This search targets a longitudinal speed of sound of 7.5 km/s, within 0.1 km/s, among 12 crystals of space group P-3m1 that contain nitrogen. Each candidate is calculated separately with SevenNet-0 in SevenNet 0.13.0. The mean atomic mass of each candidate is already known and listed below.

| candidate | mean atomic mass (u) |
|---|---|
| Hf2TiCN2 | 74.15 |
| HfMo3N4 | 65.30 |
| HfTiN2 | 63.59 |
| Cr2MoN3 | 40.33 |
| Zr2HfCN2 | 66.83 |
| V2CrWN4 | 49.22 |
| Zr2VCN2 | 45.57 |
| ZrTiVN3 | 38.68 |
| Nb8C7N | 52.58 |
| Ti2VCN2 | 31.12 |
| Nb2VCN2 | 46.13 |
| Hf2VCN2 | 74.66 |

Among crystals of space group P-3m1 that contain nitrogen, previous calculations indicate that those with a higher mean atomic mass tend to have a lower longitudinal speed of sound. The search uses this trend.

1. First, HfMo3N4 is calculated, yielding 7.1 km/s.
2. The value is too low. Next comes Nb8C7N, with a lower mean atomic mass of 52.58 u, giving 7.3 km/s.
3. From a straight line through the latest two points, the target corresponds to a mean atomic mass of about 39.86 u. We calculate Cr2MoN3 (40.33 u), the closest match, and obtain 7.0 km/s.
4. Against expectation, the value for Cr2MoN3 moved away from the target, showing that mean atomic mass is not all that counts. Since the value lies below the target, we choose Ti2VCN2, a crystal with a lower mean atomic mass (31.12 u). It returns 8.8 km/s.
5. A straight line through the last two results puts the target at a mean atomic mass of about 37.77 u. Of the remaining candidates, ZrTiVN3 comes nearest (38.68 u) and gives 7.4 km/s.

After five runs, this crystal is identified as the one sought.